This entry seeks the pressure at which SnSiO4 (P2_1) has a minimum direct gap of 4.17 eV. A deviation of 0.02 eV is accepted. The runs use mBJ in VASP 6.6.1. Before these calculations, all structures were relaxed with PBE. The permitted settings are 0, 1.5, 3, 4.5 and 6 GPa. Runs at other settings are not possible.

Starting at 0 GPa gives a value of 4.53 eV. The opening run used the extreme setting at one end. Its value lay above the target. The remaining candidates all lie on one side of it. Of these, 1.5 GPa comes next. It yields 4.24 eV.

The direction was right, the step too short. A run at 4.5 GPa goes further. The result is 4.11 eV. A linear estimate from the last two runs puts the target near 3.1 GPa. The run is made at 3 GPa, the closest setting. The result is 4.21 eV. The settings 3 GPa and 4.5 GPa are neighbours among those available. The target of 4.17 eV lies between their results. Neither result is within the tolerance. The closer of the two is 3 GPa, with 4.21 eV. A straight line between the two results reaches the target at about 3.6 GPa.